## HgTe (zinc blende): setting the density by adjusting the strain along [111] under uniaxial stress

The question was at which strain along [111] under uniaxial stress the density of HgTe (zinc blende) reaches 7.64 g/cm³, to within 0.01 g/cm³. I've tried to answer it with r2SCAN calculations in the unnamed plane-wave code. We can run at -1, 0, +1 and +2 %, but not at anything in between or beyond those.

At +2 %, the starting point, the result was 7.61 g/cm³. So far the value had come out too low. As stretching a crystal usually lowers its density, the sensible next step was 0 %, and that run gave 7.67 g/cm³. Fitting a straight line to the last two runs points to about +1.0 %. The run at +1 %, as close to that as the settings allow, gave 7.64 g/cm³. That falls within the tolerance, so no further runs were needed.

In case it's useful, here is the full set of runs, in the order they were done.

```
strain (%)  density (g/cm³)
2                      7.61
0                      7.67
1                      7.64
```